# Biaxial strain in the (001) plane as a control on the Fermi velocity of RbTl2Bi (Heusler)

For RbTl2Bi (Heusler), we search for the biaxial strain in the (001) plane that yields a Fermi velocity of 5.54 ×10⁵ m/s within 0.01 ×10⁵ m/s, running PBE calculations in GPAW. Runs are available at -0.8, 0, +0.8 and +1.6 % and at no other settings.

The search starts at +0.8 %, where the result is 5.61 ×10⁵ m/s. We need a second point to find the direction, as the result is too high. At -0.8 %, the calculation yields 5.72 ×10⁵ m/s. The two most recent runs define a straight line that meets the target at about +1.82 %. The run at +1.6 %, the nearest available setting, gives 5.54 ×10⁵ m/s. The value now falls within the tolerance, which ends the search after three runs.

The table below lists every run described above, in the order in which it was made.

```
strain (%)  mean Fermi velocity (×10⁵ m/s)
0.8                                   5.61
-0.8                                  5.72
1.6                                   5.54
```